Calculations with LAK in VASP 6.6.1 are carried out on 11 crystals of three elements, one at a time, to find one with a minimum direct gap of 1.2 eV, within 0.1 eV. All calculations were performed on structures that had been relaxed beforehand with PBE. For all candidates, the mean atomic mass is available in advance. The values are as follows.

```
candidate          mean atomic mass (u)
TaTlS3 (Pnma)                      96.3
CsAg3O2 (P-3m1)                    81.4
NbVO5 (Pmn2_1)                     32.0
Sr3Zr2O7 (I4/mmm)                  46.4
LaAlO3 (P3m1)                      42.8
TaNbO5 (Pmc2_1)                    50.6
TiGeO4 (P2_1/c)                    30.7
GaInP2 (P-4m2)                     61.6
AlGa4As5 (R3m)                     68.0
InAlN2 (I4_1/amd)                  42.5
In5AsP4 (Imm2)                     77.3
```

Previous calculations on crystals of three elements show a tendency for the minimum direct gap to be smaller when the mean atomic mass is higher. This tendency informs the choice of the next candidate. Sr3Zr2O7 is taken as the first candidate. The calculated minimum direct gap is 4.1 eV. The target has been exceeded, which calls for a higher mean atomic mass. The next candidate is TaTlS3, with 96.3 u, and the result is 1.0 eV. As the result is too low, a candidate with a lower mean atomic mass is taken next. For In5AsP4 (77.3 u), the calculation gives 1.1 eV. This crystal meets the criterion, and no further candidates need to be examined.